We are looking among 11 crystals with the Heusler structure that contain copper for one with a density of 6.8 g/cm³, give or take 0.2 g/cm³. Each candidate is calculated separately with PBEsol in the unnamed code.

This table gives the known mean atomic mass for every candidate.

| candidate | mean atomic mass (u) |
|---|---|
| LaInCu2 | 95 |
| ZrAlCu2 | 61 |
| Al2CoCu | 44 |
| NiCu2Sn | 76 |
| YInCu2 | 83 |
| AlCu2Au | 88 |
| Cu2AgRh | 84 |
| TmInCu2 | 103 |
| TiAlCu2 | 50 |
| TaCuRu2 | 112 |
| AlCu2Ag | 65 |

Earlier results for crystals with the Heusler structure that contain copper show that those with a higher mean atomic mass mostly have a higher density. We use this to choose the next candidate.

1. The first calculation, for AlCu2Ag, gives a density of 8.1 g/cm³.
2. That is too high, so the next pick has a lower mean atomic mass: TiAlCu2, at 50 u. It gives 6.3 g/cm³.
3. The linear estimate from the last two results is a mean atomic mass of about 54 u. Of those left, ZrAlCu2 is nearest at 61 u: 6.9 g/cm³.

That matches the target 6.8 g/cm³ within the tolerance, so this is the crystal we wanted.